## Finding the right biaxial strain in the (111) plane for the volume per atom of Pt (fcc)

For Pt (fcc), we want a volume per atom of 15.28 Å³ (within 0.02 Å³) and ask which biaxial strain in the (111) plane gives it. Calculations with PET-OMAD-S in UPET were used to find out. Our choice was restricted to the settings we could actually run, which were -1.2, 0, +1.2 and +2.4 %.

The run at 0 % comes out at 15.00 Å³. So far the value is too low. We know that stretching a crystal usually gives it more volume, so the next step was +1.2 %, which gave 15.12 Å³. Drawing a straight line through the last two results puts the target near +2.8 %, so we ran the closest available setting, +2.4 %, and got 15.27 Å³. This is close enough to 15.28 Å³, and we are done after three runs.

All of the runs described so far are summarised in the table below, in the order in which they were made.

| strain (%) | volume per atom (Å³) |
|---|---|
| 0 | 15.00 |
| 1.2 | 15.12 |
| 2.4 | 15.27 |